We have 9 crystals of three elements. We want one with a band gap of 1.88 eV, give or take 0.20 eV. Each candidate is calculated separately with HSE06@PBE in GPAW 26.7.0. Before these calculations, the structures were relaxed. The method used for that step was PBE.

Here are the candidates with their mean atomic mass. These values are known in advance.

```
candidate  structure  mean atomic mass (u)
GeSiC2          P3m1                  31.2
In6AsP5         Pmm2                  76.6
H4NF          P6_3mc                   6.2
CsKTe3        Cmc2_1                 111.0
LuTaO4         I-4m2                  70.0
ZnGeO3           R32                  37.2
Al5GaN6          R32                  24.1
Li6ZnO4     P4_2/nmc                  15.5
MgSeO4          Cmcm                  27.9
```

For crystals of three elements, a higher mean atomic mass mostly goes with a smaller band gap. Earlier results show this. It helps us pick the next candidate.

1. First we calculate Li6ZnO4. The result is 5.32 eV.
2. The target is lower than this. We move to a crystal with a higher mean atomic mass. That is LuTaO4, at 70.0 u. The result is 4.50 eV.
3. The value lies above the target. The next candidate should have a higher mean atomic mass. CsKTe3 has 111.0 u, and it gives 0.80 eV.
4. The target is higher than this. We move to a crystal with a lower mean atomic mass. That is In6AsP5, at 76.6 u. The result is 0.84 eV.

After four runs, the search has not found the crystal it was looking for. The search rule and the results so far both point to a mean atomic mass between 70.0 u and 76.6 u. We checked the remaining candidates against this range. None of them falls inside it. For comparison, the closest result was 0.84 eV, for In6AsP5.